## Screening crystals that contain potassium by their transverse speed of sound

Here is our question. Which of 9 crystals that contain potassium has a transverse speed of sound of 1.367 km/s, within 0.060 km/s? We calculate the transverse speed of sound for one candidate at a time, using PBE in VASP.

Earlier calculations give the mean nearest-neighbour distance of each candidate. The table below lists these values.

| candidate | structure | mean nearest-neighbour distance (Å) |
|---|---|---|
| K3As | P6_3/mmc | 3.40 |
| K2TaSbO6 | Fm-3m | 2.17 |
| KCl | rock salt | 3.19 |
| CsKICl | R3m | 3.45 |
| K3NaTe2 | P-4m2 | 3.46 |
| Cs3KBr4 | Im-3m | 3.75 |
| CsK3Cl4 | R-3m | 3.25 |
| K3NaH4 | Pmmm | 2.68 |
| KLi2PS4 | I-42m | 2.32 |

Here is a useful pattern from earlier results. Among crystals that contain potassium, the transverse speed of sound is mostly lower when the mean nearest-neighbour distance is larger. This guides the search.

The search starts at K3NaH4. There the transverse speed of sound is 2.784 km/s. The result is above what we want. We turn to K3NaTe2, which has a larger mean nearest-neighbour distance of 3.46 Å. Its calculation gives 1.445 km/s. This result is too high. So we pick a crystal with a larger mean nearest-neighbour distance. We choose Cs3KBr4, whose mean nearest-neighbour distance is 3.75 Å. It gives 1.326 km/s. So this crystal matches the target of 1.367 km/s. We can stop the search now.